The question was which of 13 crystals that contain aluminium had an elastic constant C12 of 52.52 GPa, within 4.00 GPa. We calculated the elastic constant C12 one candidate at a time, with r2SCAN+D3(BJ) in the unnamed code.

Here is the mean nearest-neighbour distance for each candidate, as known from earlier calculations.

| candidate | mean nearest-neighbour distance (Å) |
|---|---|
| YScAlN3 (P3m1) | 2.211 |
| AlN (wurtzite) | 1.882 |
| AlInAsP (P3m1) | 2.467 |
| Al3Ga2InN6 (P31m) | 1.916 |
| AlInCu2O4 (P-3m1) | 1.891 |
| Al2O3 (R-3) | 1.841 |
| Ba2TaAlO6 (Fm-3m) | 2.141 |
| AlInSbAs (P3m1) | 2.551 |
| Al3AsP2 (P3m1) | 2.375 |
| GaAlN2 (R-3m) | 2.044 |
| Al4TeSeS2 (P3m1) | 2.435 |
| Al4Se3S (P3m1) | 2.409 |
| Al3Ga2InP6 (P31m) | 2.369 |

The choice was guided by earlier results for crystals that contain aluminium, where those with a larger mean nearest-neighbour distance mostly had a lower elastic constant C12.

We started with Al4Se3S, which gave 28.26 GPa. It was too low, so we went for a crystal with a smaller mean nearest-neighbour distance. That was YScAlN3, at 2.211 Å, and it came out at 138.74 GPa. A straight line through the last two results put the target at a mean nearest-neighbour distance of about 2.366 Å. Of the crystals left, Al3Ga2InP6 came nearest, with 2.369 Å, and it gave 60.25 GPa. Joining the last two results with a straight line, we put the target at a mean nearest-neighbour distance of roughly 2.385 Å. We took Al3AsP2, the closest one left at 2.375 Å, and got 55.09 GPa. That result met the target, and we were done after four runs.